### NbVPC (P-6m2): control of the density by variation of the biaxial strain in the (10-10) plane

The biaxial strain in the (10-10) plane at which the density of NbVPC (P-6m2) reaches 6.44 g/cm³, within 0.01 g/cm³, is determined from calculations with PET-MAD-S 1.6 in UPET 0.3.1. Only the settings -2.4, -1.6, -0.8 and 0 % could be sampled in the runs.

The first calculation, at 0 %, gives 6.26 g/cm³. Because stretching a crystal usually lowers its density, and the current value is too low, the search was moved to −0.8 %. There, 6.32 g/cm³ was obtained.

A linear estimate from the last two runs places the target at about −2.40 %. The calculation is therefore performed at −2.4 %, the closest available setting, and yields 6.44 g/cm³. This result meets the target within the tolerance. The search was accordingly concluded, three runs having been made in all.

For reference, the full sequence of runs is provided in the table that follows.

| strain (%) | density (g/cm³) |
|---|---|
| 0 | 6.26 |
| −0.8 | 6.32 |
| −2.4 | 6.44 |